We want to find the pressure at which Fe2NiSi (F-43m) has a mean nearest-neighbour distance of 2.3920 Å, give or take 0.0030 Å. To do so, we run calculations with PBEsol in GPAW. It helps to keep in mind that the calculations cover just 0, 5, 10, 15 and 20 GPa, and nothing beyond these settings.

The search opens at 10 GPa, with a result of 2.3850 Å. With the current result too low, physics offers a clear hint: pressure usually brings the atoms closer together. Following that hint, the search moves to 5 GPa, which gives 2.4009 Å. The target of 2.3920 Å falls in the gap between two neighbouring settings, 5 GPa and 10 GPa. Both results stay outside the tolerance, so no setting qualifies. The best available is 10 GPa, giving 2.3850 Å, while a straight-line estimate between the two points to about 7.8 GPa.